# Pressure and the maximum zone-centre phonon frequency without LO shift of TiH2 (fluorite)

The aim was to find the pressure at which the maximum zone-centre phonon frequency without LO shift of TiH2 (fluorite) reached 1336.3 cm⁻¹, within 4.0 cm⁻¹. Each run was a PBE calculation in VASP. No runs were possible at settings other than 0, 3, 6 and 9 GPa.

The first calculation was done at 3 GPa and gave 1312.6 cm⁻¹. Since the result was too low and a single run did not show the direction, 6 GPa was tried next. The value there was 1337.6 cm⁻¹. That value was close enough to 1336.3 cm⁻¹, and the search stopped there, having taken two runs. Interpolating between the runs put exactly 1336.3 cm⁻¹ at about 5.84 GPa.